### Tuning the formation energy of ZrHf3TeSe7 (single layer) by share of Hf replaced by Ti

The aim is the share of Hf replaced by Ti at which ZrHf3TeSe7 (single layer) has a formation energy of -1.10 eV/atom, within 0.01 eV/atom. Runs with PBEsol in GPAW are used to find it. Runs are available only at 0, 33.3, 66.7 and 100 %.

Starting at 66.7 % gives a value of -1.14 eV/atom. This is too low, and one run does not show which way to go. A second run at 0 % gives -1.25 eV/atom. By a straight line through the two latest values, the target lies at about 91 %. At 100 %, the nearest setting, the result is -1.10 eV/atom. This is within the tolerance. The search ends after three runs.

The complete sequence of runs is given in the following table.

| share replaced (%) | formation energy (eV/atom) |
|---|---|
| 66.7 | -1.14 |
| 0 | -1.25 |
| 100 | -1.10 |